The objective was a volume per atom of 18.341 Å³ (tolerance 0.008 Å³) for CeIr3 (R-3m), adjusted through the strain along [11-20] under uniaxial stress. Runs were done in VASP with BEEF-vdW. The calculations could be set up at -1.6, -0.8, 0, +0.8 and +1.6 % and at no other settings.

A first calculation at +1.6 % returned 18.380 Å³.

Because stretching a crystal usually gives it more volume, and because the value so far was too high, the search continued with 0 %. This run gave 18.305 Å³.

A straight-line estimate through the last two results gave roughly +0.77 %. Rounded to the nearest available setting, +0.8 %, this yielded 18.342 Å³.

This satisfied the target value, 18.341 Å³, within the tolerance. The search was stopped after three runs.